**Search for the biaxial strain in the (0001) plane that gives Sr3CdIrO6 (R-3c) the wanted volume per atom**

Calculations with LDA (unnamed code) were used to establish which biaxial strain in the (0001) plane brings the volume per atom of Sr3CdIrO6 (R-3c) to 13.58 Å³, with a tolerance of 0.03 Å³. At -1.6, -0.8, 0, +0.8 and +1.6 %, and at no other setting, runs could be performed.

The search begins at 0 %, where the result is 13.45 Å³. So far the result is too low, and stretching a crystal usually gives it more volume. The search therefore moves to +0.8 %, where the value is 13.59 Å³. This lies within the tolerance, so the search ends here.